We are looking for a crystal among 15 films with (110) faces that contain nitrogen whose minimum direct gap is 0.67 eV, give or take 0.10 eV. Each candidate is calculated separately with PBEsol in VASP 6.6.1.

For each candidate, the mean nearest-neighbour distance is known from previous calculations:

| candidate | crystal structure | film | mean nearest-neighbour distance (Å) |
|---|---|---|---|
| GaAlN2(110) | P4/mmm | 6.2 Å | 2.0400 |
| CaGeN2(110) | I-42d | 7.7 Å | 1.9481 |
| In2PN(110) | – | 8 Å, N at the surface | 2.2578 |
| ScIn2N3(110) | – | 11 Å, Sc at the surface | 2.0859 |
| LiSi2N3(110) | Cmc2_1 | 13.8 Å | 1.7526 |
| MgSiN2(110) | I-42d | 4.9 Å | 1.7671 |
| Sc2Ga3N5(110) | – | 8 Å, Sc at the surface | 2.0680 |
| BC2N(110) | P222_1 | 10.2 Å | 1.4925 |
| NaSi2N3(110) | Cmc2_1 | 14.3 Å | 1.8147 |
| Mg3BN3(110) | P4/mmm | 8.7 Å | 1.7490 |
| YScN2(110) | P4/mmm | 4.7 Å | 2.1770 |
| BN(110) | zinc blende | 8.9 Å | 1.5203 |
| Mg2Si3GeN6(110) | – | 10 Å, Ge at the surface | 1.7917 |
| AlN(110) | zinc blende | 4.6 Å | 1.8233 |
| Sc2GaInN4(110) | P4/mmm | 9.0 Å | 2.1409 |

Within films with (110) faces that contain nitrogen, earlier results link the two properties. Crystals with a larger mean nearest-neighbour distance mostly have a smaller minimum direct gap, and we pick the next candidate with this in mind.

First we calculate NaSi2N3(110) and get 3.34 eV. The value is above the target, so we go to a larger mean nearest-neighbour distance. In2PN(110), with 2.2578 Å, gives 0.32 eV. Drawing a straight line through the last two points, we expect the target near a mean nearest-neighbour distance of 2.2064 Å. We pick YScN2(110) (2.1770 Å), the nearest remaining, and get 0.27 eV. The result for YScN2(110) breaks the rule of thumb, a reminder that the mean nearest-neighbour distance is not the only factor. The search continues. We are below the target. The next crystal, ScIn2N3(110), has a smaller mean nearest-neighbour distance (2.0859 Å) and gives 0.69 eV. This is the one we were looking for, found after four runs.